At what biaxial strain in the (100) plane does the mean nearest-neighbour distance of HfPt2TeSe3S2 (Cm) reach 2.511 Å, to within 0.001 Å? We answer this with calculations using PET-MAD-S 1.6 in UPET. Calculations can only be run at the following settings: -2.4, -1.6, -0.8 and 0 %.

We start at 0 %, which gives 2.515 Å. Our value is too high. It is known that stretching a crystal usually moves its atoms apart, so the search continues with -1.6 %. This gives 2.506 Å.

A linear estimate from the last two runs puts the target at about -0.71 %. The nearest setting we can use is -0.8 %, giving 2.511 Å. That is within the tolerance, so the search finishes after three runs.